Which biaxial strain in the (0001) plane brings the density of GaIn2P3 (P3m1) to 4.494 g/cm³, within 0.010 g/cm³, can be answered with PBE calculations in Quantum ESPRESSO, and that is what was done here. We can run the calculation at -1, 0, +1 and +2 % and at no other setting.

Starting at +1 %, the calculation yields 4.362 g/cm³.

At this point the result is too low. We know that stretching a crystal usually lowers its density, so the search moves to -1 %, and that run gives 4.491 g/cm³.

The result is within the tolerance, which ends the search after two runs.